### Adjustment of pressure to meet a density specification for HfTiTa2Si4 (Pmmm)

The task is to locate the pressure at which HfTiTa2Si4 (Pmmm) reaches a density of 10.2 g/cm³, with a tolerance of 0.1 g/cm³. Calculations were done with PBEsol in VASP. Only the following settings can be checked: 0, 5, 10, 15 and 20 GPa.

The first run, at 0 GPa, gives 9.4 g/cm³. So far the value is too low, and pressure raises the density. On that basis 10 GPa is next. Outcome: 9.9 g/cm³. A straight line through the last two runs reaches the target at about 16.0 GPa. The nearest available setting is 15 GPa, which gives 10.2 g/cm³. This lies within tolerance of the target of 10.2 g/cm³, and the search ends after three runs.